Search of crystals with the zinc-blende structure for a target Young's modulus

Which of 13 crystals with the zinc-blende structure has a Young's modulus of 75.1 GPa within 7.0 GPa? Candidates are calculated one at a time with PET-OMat-S+D3(BJ) in UPET.

For each candidate, mean nearest-neighbour distance is already available from earlier calculations:

| candidate | mean nearest-neighbour distance (Å) |
|---|---|
| BP | 1.9494 |
| SnC | 2.1837 |
| InN | 2.1715 |
| HgS | 2.5636 |
| AlSb | 2.6648 |
| AlP | 2.3609 |
| InAs | 2.6485 |
| CdO | 2.2139 |
| GaAs | 2.4617 |
| ZnS | 2.3295 |
| InSb | 2.8380 |
| CdTe | 2.8256 |
| MgS | 2.4357 |

For crystals with the zinc-blende structure, earlier results show that those with a larger mean nearest-neighbour distance mostly have a lower Young's modulus. The next candidate is chosen on this basis.

The search starts with CdTe, which gives 26.6 GPa. Since the value falls short of the target, AlSb is chosen next for its smaller mean nearest-neighbour distance of 2.6648 Å. Result: 72.0 GPa. This crystal meets the target of 75.1 GPa within tolerance. The search ends after two runs.